Sc3In2N5 (I4/mmm): finding the biaxial strain in the (001) plane that gives a target density

At which biaxial strain in the (001) plane does the density of Sc3In2N5 (I4/mmm) come to 5.698 g/cm³, within 0.005 g/cm³? This is determined here by calculations with RPBE, carried out in VASP. Only the settings 0, +0.5, +1 and +1.5 % were available for the runs.

A first calculation at 0 % returns 5.801 g/cm³. At this point the result is too high. It is known that stretching a crystal usually lowers its density. This points the search toward +1 %, where the value is 5.734 g/cm³.

A straight line through the last two runs reaches the target at about +1.54 %. The nearest available setting is +1.5 %, which gives 5.700 g/cm³. The value is close enough to the target, and the search ends after three runs.